**Locating a crystal with a specified effective electron mass among crystals that contain sodium**

Among 12 crystals that contain sodium, a crystal with an effective electron mass of 0.34 mₑ, within 0.01 mₑ, was sought. Candidates were calculated one after another with WC in SIESTA 5.4.2. Earlier calculations had provided the band gap for every candidate. These values are given in the following table.

```
candidate            band gap (eV)
NaAg2SbS4 (I-42m)            0.514
Na4HgAs2 (R-3m)              0.538
Na2SO4 (Fddd)                5.029
NaAuBr2 (R-3m)               0.840
NaLiS2 (P6_3/mmc)            0.842
NaLaSn2O6 (I-42m)            1.511
KNaO (half-Heusler)          1.842
NaLiBi2O6 (R3)               0.879
NaHf2BiO6 (P4/mmm)           1.917
NaTi2BiO6 (P4/mmm)           1.938
NaAgCl2 (R3m)                2.239
Na2Mg2CS (P4mm)              0.576
```

The choice was guided by earlier results for crystals that contain sodium, in which a larger band gap mostly went with a larger effective electron mass.

The search began with NaLiS2, which gave 0.38 mₑ. Since the result was too high, the next candidate was chosen with a smaller band gap. This was NaAg2SbS4 (0.514 eV), which gave 0.16 mₑ. The last two results, joined by a straight line, pointed to a band gap of about 0.782 eV. The nearest remaining candidate, NaAuBr2 with 0.840 eV, gave 0.24 mₑ. The search ended without a match. Based on the results and the rule that guided the search, the wanted crystal should have had a band gap between 0.840 eV and 0.842 eV, but none of the untried candidates fell in that range. The closest result was that of NaLiS2, at 0.38 mₑ.